Which of 13 films with (110) faces has an electron affinity of 4.194 eV, within 0.200 eV? The candidates are calculated one by one with r2SCAN in GPAW 26.7.0. For each candidate, the band gap has been obtained in earlier calculations. These values are as follows.

| candidate | crystal structure | film | band gap (eV) |
|---|---|---|---|
| BeSiAs2(110) | I-42d | 15.1 Å | 0.650 |
| CdSnAs2(110) | I-42d | 6.5 Å | 0.554 |
| CsCl(110) | CsCl type | 8.4 Å | 5.072 |
| HgTe(110) | zinc blende | 13.8 Å | 0.654 |
| Si3Sn(110) | C2/m | 3.9 Å, H-capped | 3.257 |
| KCl(110) | CsCl type | 15.9 Å | 5.132 |
| AlN(110) | zinc blende | 7.8 Å | 2.844 |
| Ba2YTaO6(110) | Fm-3m | 8.9 Å | 2.633 |
| Al3As2N(110) | – | 12 Å, N at the surface | 0.251 |
| GaCuTe2(110) | I-42d | 6.4 Å | 0.562 |
| Cs2PtBr6(110) | Fm-3m | 3.8 Å | 2.088 |
| TiO2(110) | I4_1/amd | 6.7 Å | 2.608 |
| InN(110) | zinc blende | 14.1 Å | 0.426 |

Within films with (110) faces, earlier results show a smaller electron affinity mostly accompanying a larger band gap, which guides the selection. The first crystal calculated is HgTe(110), with the result 4.450 eV. The result lies above the target. Moving to a larger band gap, the next candidate is Cs2PtBr6(110), at 2.088 eV, and it gives 4.436 eV. As the value exceeds the target, the next candidate is chosen with a larger band gap. This is TiO2(110) (2.608 eV), which yields 4.201 eV. This crystal is the one looked for, and no further candidates need to be examined.